The aim is to find, among 11 crystals that contain gallium, one whose Debye temperature is 582.56 K within 20.00 K. Candidates are done one at a time, with PBE in the unnamed code. The mean atomic mass of each candidate is listed below. These values are already known.

```
candidate              mean atomic mass (u)
GaInAsP (I2_12_12_1)                     73
Ga3InP4 (P3m1)                           56
Ga3AsP2 (P3m1)                           58
Ga2HgSe4 (I-4)                           94
Sc3Al2GaN6 (R3)                          29
AlGa2As2P (Pm)                           58
YGaO3 (R32)                              41
ScAlGa2N4 (P-42m)                        33
Ga4BiSb3 (I4mm)                         107
GaAgAsCl (I2_12_12_1)                    72
GaHO2 (Pnma)                             26
```

Earlier results on crystals that contain gallium give a trend. Where the mean atomic mass is higher, the Debye temperature is mostly lower. The choice of candidate follows it.

1. Ga3InP4 goes first and gives 378.30 K.
2. The result lies below the target. Next is GaHO2, with a lower mean atomic mass of 26 u. It gives 614.92 K.
3. A linear estimate from the last two results gives a mean atomic mass of about 30 u. The nearest remaining candidate is Sc3Al2GaN6, with 29 u. Its result is 587.12 K.

This is the crystal that was sought. The search ends.